Using Quantum ESPRESSO at the PBE level, I search for the pressure that brings the density of HfTi2O6 (C222) to 3.18 g/cm³, with a tolerance of 0.01 g/cm³. For this question I was limited to 0, 1, 2 and 4 GPa.

At 4 GPa, the first calculation yields 3.31 g/cm³.

At this point my result was too high. It is known that pressure raises the density, so the next setting I chose was 2 GPa, and it yielded 3.23 g/cm³.

Drawing a straight line through the two most recent results, I place the target at about 0.8 GPa. The calculation at 1 GPa, the closest setting available, yields 3.19 g/cm³.

The result agrees with 3.18 g/cm³ within the tolerance, which concluded the search. In total I made three runs.